### Setting the minimum direct gap of Al7GaP8 (Pm) by strain along [010] under uniaxial stress

We want the strain along [010] under uniaxial stress at which Al7GaP8 (Pm) has a minimum direct gap of 1.610 eV, give or take 0.020 eV. I used LDA in CP2K 2026.2 to find it. Before these calculations, the structures were relaxed with r2SCAN. Any run would have to use one of -2, -1, 0, +1 and +2 %.

The first run, at -2 %, gives 1.877 eV. My first run sat at the very end of the available settings. Its value came out too high. So the search can only move in one direction. I ran -1 % next. The result is 1.824 eV.

A straight line through the last two runs reaches the target at about +3.0 %. The nearest available setting is +2 %, which gives 1.483 eV. Drawing a straight line through the last two points puts the target near +0.9 %. The nearest setting I can use is +1 %. It gives 1.620 eV. That is within the tolerance, so the search stops here.

Here are all the runs, in the order I made them.

```
strain (%),minimum direct gap (eV)
-2,1.877
-1,1.824
2,1.483
1,1.620
```